This search sought the pressure giving In8SiGeO16 (P-1) a band gap of 1.250 eV, within 0.007 eV. All runs used PW91 with GPAW 26.7.0. The geometries came from an earlier relaxation with PBEsol. Runs were possible only at 0, 2, 4 and 6 GPa.

At 2 GPa, the first run gave 1.208 eV.

The value was below the target. With a single run the direction was unknown, so a second run followed at 0 GPa, giving 1.165 eV.

The last two results, joined by a straight line, pointed to about 4.0 GPa. The nearest setting was 4 GPa, which gave 1.249 eV.

The tolerance was met at this point, and the search for 1.250 eV was complete.